**Pressure as a control on the change in volume per atom of InB3As2N2 (R3m)**

This section traces a search for the pressure at which the change in volume per atom of InB3As2N2 (R3m) equals -8.5 %, within 0.3 %, based on GFN1-xTB calculations performed in tblite. Calculations are available only at the following settings: 4, 8, 12 and 16 GPa.

We begin at 4 GPa, where the calculation yields -2.8 %. With the extreme setting already giving too high a value, the search can only proceed in one direction. The next run therefore uses 12 GPa, and the value it gives is -6.9 %. A straight line through the last two runs reaches the target at about 15.1 GPa. The nearest available setting is 16 GPa, which gives -8.5 %. The value falls within the tolerance, and the search stops here, having used three runs.

All runs mentioned in this section appear in the table below, listed chronologically.

| pressure (GPa) | change in volume (%) |
|---|---|
| 4 | -2.8 |
| 12 | -6.9 |
| 16 | -8.5 |